**Which of the crystals that contain lead reaches a target longitudinal speed of sound**

Which of 11 crystals that contain lead has a longitudinal speed of sound of 3.1 km/s, within 0.1 km/s? The longitudinal speed of sound is calculated for one candidate at a time, with MACE-MPA-0 in MACE 0.3.16.

Earlier calculations give the mean nearest-neighbour distance for every candidate, as shown in the table.

```
candidate   structure  mean nearest-neighbour distance (Å)
LiScPb2O6       P-31m                               2.1040
InPb2N       P6_3/mmc                               2.7757
Pb6Te5Se        P-3m1                               3.2445
ZnPb3Se4        Pm-3m                               3.0266
PbAs2O6         P-31m                               1.9539
Sr2HfPbO6       Fm-3m                               2.2476
Pb6SeS5         P-3m1                               3.0206
MgPb3      Cu3Au type                               3.4611
SiSn2Pb           R3m                               2.6823
Hf2SnPbO6      P4/mmm                               2.2442
SrZr2PbO6       Fm-3m                               2.2756
```

Earlier results for crystals that contain lead show that those with a larger mean nearest-neighbour distance mostly have a lower longitudinal speed of sound. This guides the choice of candidates. We start with Sr2HfPbO6, which gives 5.8 km/s. The result lies above the target. The next candidate therefore has a larger mean nearest-neighbour distance: ZnPb3Se4, at 3.0266 Å, which gives 3.2 km/s. That matches the target of 3.1 km/s, so this is the crystal that was sought.